# Effect of biaxial strain in the (001) plane on the density of AlWO4 (Cmmm)

To find the biaxial strain in the (001) plane that gives AlWO4 (Cmmm) a density of 7.76 g/cm³ (within 0.01 g/cm³), we ran a series of PBEsol calculations in the unnamed code. Only the settings -0.75, 0, +0.75 and +1.5 % can be used here, so any value in between has to be judged from these runs.

Run 1 is at 0 % and yields 7.68 g/cm³. At this point the result is too low. It is known that stretching a crystal usually lowers its density. Following that, the next run uses -0.75 %, and the value there is 7.75 g/cm³. This is acceptably close to the target of 7.76 g/cm³, so the search is complete.